Finding the biaxial strain in the (001) plane at which ScGa2InO6 (Cm) reaches a chosen minimum direct gap

For ScGa2InO6 (Cm), the question is what biaxial strain in the (001) plane gives a minimum direct gap of 2.19 eV, within 0.02 eV. Runs at different settings were calculated in VASP with PBEsol. It should be kept in mind that runs are possible only at 0, +1, +2 and +3 %.

A first run is made at 0 %, and it gives 2.33 eV. Since the first result was too high and it came from the setting at the very end of the range, the search had to move in the only direction left. This led to +2 %, which gave 2.06 eV. The last two results suggest, using a straight line, that the target lies at about +1.0 %. The run at +1 %, the nearest available setting, gives 2.20 eV. The result is within the tolerance, so the search is complete after three runs.